The uniaxial stress of NiPd2RuSi4 (Pm) is to be brought to -0.6 GPa, within 0.1 GPa, by choosing the strain along [010] under uniaxial stress. The calculations use SIESTA with PBEsol. Calculations can be done at -1, -0.5, +0.5 and +1 % and at no other setting.

The search begins at -1 %, with a result of -1.4 GPa. It is known that more stretching needs more tensile stress. With the current value too low, the search continues at -0.5 %, which yields -0.6 GPa. The result lies close enough to -0.6 GPa, so the search stops after two runs.